For SiO2 (P6_222), we vary the biaxial strain in the (0001) plane until the strain normal to the plane matches 1.880 % within 0.400 %. All runs use PBEsol in VASP 6.6.1. The available settings are limited to -3, -1.5, +1.5 and +3 %.

Our starting point is +1.5 %, with a result of -1.834 %. The current value is too low. Since a crystal that is stretched in a plane usually gets thinner across it, the next run uses -3 % and gives 3.483 %. A straight line through the last two runs reaches the target at about -1.6 %. The nearest available setting is -1.5 %, which gives 1.772 %. This satisfies the tolerance, and the search concludes.

The table below lists all runs described above in the order in which we performed them.

```
strain (%)  normal strain (%)
1.5                    -1.834
-3                      3.483
-1.5                    1.772
```